The thickness of a film with (11-20) faces is sought at which the ionisation energy of GaInSbAs (P3m1) comes to 5.223 eV, to within 0.020 eV. Runs use PBEsol with the unnamed plane-wave code. The entries for this crystal cover 4.3, 6.4, 8.6 and 10.7 Å and no other settings.

The first run, at 6.4 Å, gives 5.047 eV. Since the result falls short of the target and a single run cannot show the direction, 8.6 Å is tried next. The result is 4.913 eV. Wrong direction: the next run is at 4.3 Å, on the other side, giving 5.224 eV. The result lies within the tolerance, and the search stops here.

All runs described above are listed below in the order in which they were made.

| thickness (Å) | ionisation energy (eV) |
|---|---|
| 6.4 | 5.047 |
| 8.6 | 4.913 |
| 4.3 | 5.224 |